Using PET-OMAD-S in UPET 0.3.1, we look for the strain along [100] under uniaxial stress at which the mean nearest-neighbour distance of CoNiB2 (P2_1/m) comes to 1.928 Å, with a tolerance of 0.001 Å. For this question, the available settings are -1.5, -1, -0.5 and 0 %, and we cannot compute any values in between.

We start at 0 % and obtain 1.942 Å. So far the result is too high. We know that stretching a crystal usually moves its atoms apart. This points to -1 %, which yields 1.933 Å. The last two runs suggest, by a straight line, that the target lies at about -1.56 %. We therefore run at -1.5 %, the closest available choice, and get 1.928 Å. The search stops here, with three runs in total, because this value matches 1.928 Å closely enough.